**Finding the biaxial strain in the (001) plane that sets the volume per atom of Na2CaOF2 (P4/mmm)**

This search looks for the biaxial strain in the (001) plane at which the volume per atom of Na2CaOF2 (P4/mmm) comes to 16.70 Å³, within 0.03 Å³. Each run uses PBE in Quantum ESPRESSO 7.5. Only the values -1, -0.5, 0, +0.5 and +1 % can be sampled in the calculations.

We start at 0 %. The result is 16.98 Å³.

The value is too high at this point. We moved to -1 %, since stretching a crystal usually gives it more volume. The new value is 16.71 Å³. This is within the tolerance of the target. The search ends here.